Task: which of 11 crystals of four elements has a mean nearest-neighbour distance of 3.0541 Å, within 0.0300 Å? We calculate the mean nearest-neighbour distance with MACE-MPA-0 in MACE, one candidate at a time.

We already know the mean atomic mass of all candidates. The table gives it.

| candidate | mean atomic mass (u) |
|---|---|
| ScAl2GaO6 (Pm) | 26.46 |
| Sc2Al3InN6 (P1) | 30.81 |
| HfTi2WO8 (Pmmm) | 48.84 |
| Ba2YZn4O8 (Cmmm) | 50.21 |
| Nb3Co3SiGe2 (P-6) | 69.87 |
| Ni3PtRu3Ge4 (P3m1) | 87.72 |
| SnPb2TeSe2 (I4mm) | 136.44 |
| CoNiMoSi6 (I4mm) | 42.45 |
| Pb2Sb2Te3S2 (Cm) | 122.76 |
| Al3InSbAs3 (Cm) | 67.79 |
| Ni3RuSi3Ge (Pm) | 54.25 |

This rule holds for crystals of four elements in earlier results: if the mean atomic mass is higher, the mean nearest-neighbour distance is mostly larger too. It guides the search.

1. For CoNiMoSi6, the first candidate, the mean nearest-neighbour distance is 2.3406 Å.
2. Too low. We move to a higher mean atomic mass and choose Pb2Sb2Te3S2, whose mean atomic mass is 122.76 u. The result is 2.8199 Å.
3. The value is below the target. So the next crystal should have a higher mean atomic mass. SnPb2TeSe2 has 136.44 u, and it gives 3.0570 Å.

So this crystal is the one we wanted. We stop.